Ta2O5 (Pbam): finding the strain along [100] under uniaxial stress that gives a chosen density

The task is to find the strain along [100] under uniaxial stress that gives Ta2O5 (Pbam) a density of 5.975 g/cm³, to within 0.008 g/cm³. The density is calculated with PBEsol in VASP 6.6.1. Calculations can be run only at the settings -2, -1, 0, +1 and +2 %.

The search starts at 0 %, where the value is 6.020 g/cm³. At this stage the value is too high. Because stretching a crystal usually lowers its density, the search moves to +2 %. The result is 5.931 g/cm³. By a linear estimate, the target lies at about +1.0 %. The closest setting we can use is +1 %, which gives 5.977 g/cm³. This meets the target of 5.975 g/cm³ within the tolerance. The search stops after three runs.